# Matching a wanted band gap within a set of crystals that contain sulfur

We search among 11 crystals that contain sulfur for one with a band gap of 2.1 eV. A difference of 0.1 eV is allowed. Each candidate is calculated in turn with GLLB-SC in GPAW 26.7.0. Before these calculations, all structures had been relaxed with r2SCAN.

The table gives the known mean atomic mass of each candidate.

```
candidate             mean atomic mass (u)
Sn2TeS3 (C2)                            77
Sn2SeS3 (Imm2)                          69
Pb8Se5S3 (Pmmm)                        134
Mg2SeS (P4/mmm)                         40
BeCd2SeS2 (P3m1)                        63
MgCd5S6 (P31m)                          65
Zn4TeSeS2 (P3m1)                        67
BaCSNCl (P2_1/m)                        46
Bi2SeSI2 (Pmc2_1)                      130
LiGaSeS (I2_12_12_1)                    47
Cd2Pb6Se5S3 (Pm)                       122
```

The mean atomic mass helps us here. In earlier results for crystals that contain sulfur, crystals with a higher mean atomic mass mostly had a smaller band gap.

1. We start with Sn2SeS3. The result is 1.6 eV.
2. This lies below the target. So we move to a lower mean atomic mass. BeCd2SeS2 has 63 u and gives 2.0 eV.

With this crystal the search is complete.